**Screening films that contain bismuth for a wanted surface energy**

The aim is to find which of 11 films that contain bismuth has a surface energy of 0.52 J/m², within 0.03 J/m². The surface energy is calculated for one candidate at a time with PBEsol in Quantum ESPRESSO 7.5. Earlier calculations give the following values of mean nearest-neighbour distance for the candidates.

```
candidate         crystal structure    film  mean nearest-neighbour distance (Å)
Na3Bi(0001)                P6_3/mmc   4.8 Å                                 3.10
BiS2(001)                      C2/m  13.2 Å                                 2.43
MnBi(11-20)               NiAs type   6.3 Å                                 2.79
LaBi(001)                 rock salt  13.1 Å                                 3.24
PtBi2(100)                   I4/mmm   5.1 Å                                 2.86
Li2NbBiO6(11-20)                R-3   7.8 Å                                 1.93
PbBi(001)                 rock salt  16.0 Å                                 3.14
LiBiO3(11-20)                  R-3c   5.4 Å                                 1.99
AuBiO3(010)                    Ama2   6.6 Å                                 2.01
SrBi2O6(11-20)                P-31m   5.6 Å                                 2.09
Bi3SbTe4Se2(010)                 Cm   6.4 Å                                 2.80
```

Earlier results for films that contain bismuth show that those with a larger mean nearest-neighbour distance mostly have a lower surface energy. This was used to guide the choice of the next candidate.

Li2NbBiO6(11-20) is calculated first, with a result of 1.09 J/m². Too high, so a crystal with a larger mean nearest-neighbour distance is tried: Bi3SbTe4Se2(010), at 2.80 Å, which gives 0.51 J/m². The result matches the target of 0.52 J/m² within the tolerance, so this crystal is the one sought.